## Finding the biaxial strain in the (001) plane that gives VMo3C2 (Pc) its target in-plane stress

This memo tracks a search: for VMo3C2 (Pc), what biaxial strain in the (001) plane brings the in-plane stress to -10.9 GPa within 1.0 GPa? Each run uses PET-OMAD-S in UPET. We can run the calculations at -2, -1, +1 and +2 % and at no other settings.

The first run, at +2 %, gives 8.8 GPa.

So far the result is too high. We know that more stretching needs more tensile stress, so that points to -1 % as the next setting. It gives -5.0 GPa.

A straight line through the last two runs reaches the target at about -2.3 %. The nearest available setting is -2 %, which gives -10.3 GPa.

That is inside the tolerance, so the search stops here after three runs.